The question is at which pressure the density of RbTe2Se6 (R-3m) reaches 4.60 g/cm³, within 0.02 g/cm³. We answer it with r2SCAN calculations in the unnamed code. For this question, the choice is limited to 0, 1, 2 and 3 GPa, since those are the only settings at which runs are possible.

We start at 3 GPa. This gives 4.72 g/cm³. The current value is too high, and pressure raises the density. This points to 1 GPa as the next setting. The run gives 4.44 g/cm³. From a linear estimate through the last two points, the target should be reached at roughly 2.1 GPa. Running at the nearest setting, 2 GPa, gives 4.59 g/cm³. That meets the target within the tolerance, which ends the search after three runs.